This entry records a search for the biaxial strain in the (111) plane that brings the volume per atom of Li (bcc) to 20.59 Å³, with a tolerance of 0.03 Å³. Each run uses r2SCAN in the unnamed plane-wave code. Calculations are available only at -2.25, -1.5, -0.75 and 0 %.

The search begins at 0 %, which gives 21.02 Å³. At this stage the result is too high. It is known that stretching a crystal usually gives it more volume, so the search moved to −1.5 %, which gave 20.58 Å³. This lies within the tolerance, so the search ends here.